Here we search among 10 crystals with the antifluorite structure for a density of 2.5 g/cm³. A result within 0.3 g/cm³ counts as a match. We calculate the candidates one after another with PBE in VASP.

We already know the mean atomic mass of every candidate. It is shown in the table below.

| candidate | mean atomic mass (u) |
|---|---|
| Sb2Se | 107.5 |
| Sb2S | 91.9 |
| Cu2Os | 105.8 |
| Cs2Sn | 128.2 |
| Sb2As | 106.1 |
| Ru2S | 78.1 |
| Na2Se | 41.7 |
| Au2W | 192.6 |
| Tl2Se | 162.6 |
| Ca2C | 30.7 |

Earlier results for crystals with the antifluorite structure show that those with a higher mean atomic mass mostly have a higher density as well. We can use this to guide our choice among the candidates.

1. The first candidate is Sb2As. Its density comes out as 6.2 g/cm³.
2. Since the value exceeds the target, the next candidate should have a lower mean atomic mass. The calculation for Ru2S, whose mean atomic mass is 78.1 u, gives 9.2 g/cm³.
3. Against our expectation, Ru2S lands further from the target. This reminds us that the mean atomic mass is not the whole story. We carry on with the search. To bring the value down, a crystal with a lower mean atomic mass is needed. Ca2C, with a mean atomic mass of 30.7 u, gives 2.5 g/cm³.

This matches the target of 2.5 g/cm³, so this crystal is the one we were looking for. The search took three runs.